At what pressure does the mean nearest-neighbour distance of ZrTi2GeO8 (Cm) come to 1.9215 Å, within 0.0020 Å? To find out, calculations were run with PET-OMat-S in UPET. Calculations are available only at the settings 0, 2.5, 5 and 10 GPa.

At 0 GPa, the first calculation yields 1.9342 Å.

The value so far is too high. Since pressure usually brings the atoms closer together, the next run used 2.5 GPa, which gave 1.9260 Å.

From the last two runs, a linear estimate puts the target at roughly 3.9 GPa. At 5 GPa, the nearest setting available, the result is 1.9183 Å.

No available setting meets the tolerance. The settings 2.5 GPa and 5 GPa are neighbours, and the target of 1.9215 Å lies between their results, but neither result is close enough. The closer of the two is 5 GPa, with 1.9183 Å. A straight line between the two results reaches the target at about 4.0 GPa.